Target: a density of 7.99 g/cm³ for HfSnO4 (Cmmm), within 0.01 g/cm³. Setting varied: biaxial strain in the (100) plane. Each run is calculated with PBE in VASP 6.6.1. Only the settings -0.8, 0, +0.8 and +1.6 % are supported for runs.

Starting at 0 %, the run returns 7.88 g/cm³. -0.8 % is chosen next because the value is too low and stretching a crystal usually lowers its density. The calculation returns 7.98 g/cm³. That lies within the tolerance, which ends the search.